# Searching crystals that contain hafnium for a wanted density

I want to find which of 10 crystals that contain hafnium has a density of 9.47 g/cm³, within 0.40 g/cm³. I calculate the density one candidate at a time with PBE in the unnamed code. The mean atomic mass is already known for every candidate and is listed below.

```
candidate   structure  mean atomic mass (u)
Hf4C           P4/mmm                 145.2
HfB3           P6/mmm                  52.7
La4HfO          F-43m                 125.0
HfW3Si           Cmmm                 151.6
Hf2Cl          I4/mmm                 130.8
HfSi3O8            P1                  32.6
HfSi3O2         P-3m1                  49.1
Hf3Ta2O        P6/mmm                 152.2
Hf3C       Cu3Au type                 136.9
HfSi3O8           P-4                  32.6
```

I rely on a trend seen in earlier results for crystals that contain hafnium: those with a higher mean atomic mass mostly have a higher density.

For Hf3C, the first candidate, I get 13.31 g/cm³. Too high, so I move to a lower mean atomic mass and pick Hf2Cl (130.8 u). The result is 10.07 g/cm³. That is too high, so I take a crystal with a lower mean atomic mass: La4HfO, with 125.0 u. It gives 5.54 g/cm³. This entry ends the search. Judging by the computed values and the rule I followed, the target crystal would need a mean atomic mass from 125.0 u to 130.8 u. I could not find an untried candidate within those bounds. Of all results, Hf2Cl's 10.07 g/cm³ was the closest.